Screening crystals that contain silver for a target minimum direct gap

We screen 10 crystals that contain silver for a minimum direct gap of 2.27 eV, within 0.09 eV, calculating one candidate after another with PBE in Quantum ESPRESSO. From earlier calculations, the candidates have the following formation energies.

```
candidate          formation energy (eV/atom)
Li4AgCl5 (R-3m)                         -1.57
RbAgBi2O4 (C2)                          -1.00
Li4AgCl5 (I4/mmm)                       -1.55
LiNbAgSbO6 (R3)                         -1.69
Na3Ag2Cl5 (R-3m)                        -1.28
CuAg2TeS3I (Cm)                         -0.09
TaNbAg2O6 (R-3)                         -1.91
HfAg4S4 (I-42m)                         -0.53
AgHF2 (R-3m)                            -1.31
AlAgTeSe (Cc)                           -0.47
```

Earlier results for crystals that contain silver show that those with a higher formation energy mostly have a smaller minimum direct gap, which guides the choice.

The search begins with Li4AgCl5 (R-3m), at 3.35 eV. To lower the result, RbAgBi2O4 is chosen for its higher formation energy of -1.00 eV/atom. It gives 2.16 eV. The last two results, joined by a straight line, point to a formation energy of about -1.05 eV/atom. The nearest candidate left is Na3Ag2Cl5 (-1.28 eV/atom), which gives 2.65 eV. Of the values computed in three runs, the one for RbAgBi2O4 (2.16 eV) came closest. By those results and the search rule, the wanted crystal should have a formation energy between -1.28 eV/atom and -1.00 eV/atom. No untried candidate falls there, so the search ends without a result.